**Screening films with (010) faces that contain selenium for a chosen value of the surface energy**

This section seeks, among 15 films with (010) faces that contain selenium, one whose surface energy is 0.25 J/m² within 0.03 J/m². Each candidate is calculated in turn with PBEsol in Quantum ESPRESSO. Earlier calculations give the mean nearest-neighbour distance of each candidate, as listed below.

<table>
<tr><th>candidate</th><th>crystal structure</th><th>film</th><th>mean nearest-neighbour distance (Å)</th></tr>
<tr><td>V2CoSe4(010)</td><td>C2/m</td><td>6.7 Å</td><td>2.320</td></tr>
<tr><td>PdSeS(010)</td><td>P2_1/c</td><td>5.7 Å</td><td>2.262</td></tr>
<tr><td>Sc2GeTe2Se2(010)</td><td>Imm2</td><td>8.5 Å</td><td>2.659</td></tr>
<tr><td>Hg5Te4Se(010)</td><td>Cm</td><td>9.1 Å</td><td>2.706</td></tr>
<tr><td>Bi3SbTe4Se2(010)</td><td>Cm</td><td>4.3 Å</td><td>2.738</td></tr>
<tr><td>Pb2TeSe(010)</td><td>Pmc2_1</td><td>15.0 Å</td><td>2.954</td></tr>
<tr><td>Zn2Cd2TeSe3(010)</td><td>Cm</td><td>8.4 Å</td><td>2.484</td></tr>
<tr><td>MgZn2Te2Se(010)</td><td>Imm2</td><td>4.3 Å</td><td>2.510</td></tr>
<tr><td>Zn3Hg2SeS4(010)</td><td>Imm2</td><td>5.9 Å</td><td>2.356</td></tr>
<tr><td>Pb5SeS4(010)</td><td>Immm</td><td>8.9 Å</td><td>2.875</td></tr>
<tr><td>ZnCd2SeS2(010)</td><td>Imm2</td><td>12.2 Å</td><td>2.394</td></tr>
<tr><td>MgZn2Se3(010)</td><td>Imm2</td><td>12.2 Å</td><td>2.428</td></tr>
<tr><td>Hg2TeSe(010)</td><td>Pmc2_1</td><td>7.7 Å</td><td>2.674</td></tr>
<tr><td>AuSe(010)</td><td>C2/m</td><td>5.6 Å</td><td>2.462</td></tr>
<tr><td>PdSe2(010)</td><td>Pa-3</td><td>6.3 Å</td><td>2.463</td></tr>
</table>

Earlier results for films with (010) faces that contain selenium show that those with a larger mean nearest-neighbour distance mostly have a lower surface energy. This guides the choice among the candidates. The first candidate is PdSeS(010), with a surface energy of 0.42 J/m². Since the value is too high, a crystal with a larger mean nearest-neighbour distance is chosen next. This is MgZn2Se3(010), with 2.428 Å, and it gives 0.41 J/m². Too high a result points to a larger mean nearest-neighbour distance, and Sc2GeTe2Se2(010), at 2.659 Å, is calculated next, yielding 0.36 J/m². Next comes Bi3SbTe4Se2(010), chosen for its larger mean nearest-neighbour distance of 2.738 Å because the last result was too high, and it yields 0.31 J/m². Drawing a straight line through the last two results places the target near a mean nearest-neighbour distance of 2.833 Å. The closest remaining candidate is Pb5SeS4(010), with 2.875 Å, which yields 0.29 J/m². To bring the value down, the next candidate is Pb2TeSe(010), whose mean nearest-neighbour distance is larger at 2.954 Å. The result is 0.25 J/m². With this result inside the tolerance, the search among crystals ends after six runs.